## Matching a chosen effective hole mass among crystals that contain aluminium: a worked exercise

Exercise: search 9 crystals that contain aluminium for an effective hole mass of 1.57 mₑ. The tolerance is 0.05 mₑ. We calculate one candidate at a time with LDA in VASP. We already know the minimum direct gap for every candidate from earlier calculations. They are collected in the following table.

```
candidate                  minimum direct gap (eV)
AlBAs2 (P-4m2)                               0.546
Al3GaB2N6 (P3m1)                             3.791
AlGaO3 (R32)                                 4.487
ScAlO3 (cubic perovskite)                    2.250
AlGa4N5 (R3m)                                2.243
LaScAl2O6 (R32)                              3.802
AlGa4As5 (Cm)                                0.728
AlP (wurtzite)                               2.339
Al2Cd3SiO8 (Cm)                              1.195
```

For crystals that contain aluminium, earlier results link the minimum direct gap to the effective hole mass. A larger minimum direct gap mostly comes with a larger effective hole mass. The search follows this trend.

We start with LaScAl2O6. The calculation gives 0.99 mₑ.

The last result lies below the target. We pick AlGaO3, since its minimum direct gap of 4.487 eV is larger. Its result is 1.55 mₑ.

The tolerance is met. We have found the crystal after two runs.